# Target maximum zone-centre phonon frequency without LO shift: a search over crystals that contain copper

We search 11 crystals that contain copper for a maximum zone-centre phonon frequency without LO shift of 193 cm⁻¹, within 4 cm⁻¹. Each candidate is calculated in turn with optB88-vdW in SIESTA 5.4.2.

The table below gives the known mean atomic mass for each candidate.

```
candidate         mean atomic mass (u)
GaCuSe2 (I-42d)                  72.80
CuAg3Cl4 (P-43m)                 66.12
InCuSe2 (P-4m2)                  84.08
Cu3SbS4 (I-42m)                  55.08
CoCuAgSn (Pmmm)                  87.26
CuCl (P4/nmm)                    49.50
AlCu2Ag (R-3m)                   65.49
Na2CuCl3 (P-3m1)                 35.98
LaCu2 (P6/mmm)                   88.67
Cu2O (Pn-3m)                     47.70
MgCuPdSn (F-43m)                 78.25
```

Among crystals that contain copper, earlier results link a higher mean atomic mass to a lower maximum zone-centre phonon frequency without LO shift in most cases. We use this to choose.

The first candidate is MgCuPdSn. Its maximum zone-centre phonon frequency without LO shift comes out at 250 cm⁻¹. Too high. Next is CoCuAgSn, whose mean atomic mass is higher at 87.26 u. The result is 208 cm⁻¹. This is too high. A crystal with a higher mean atomic mass is next: LaCu2, with 88.67 u. It gives 191 cm⁻¹. This is the crystal sought. The search ends after three runs.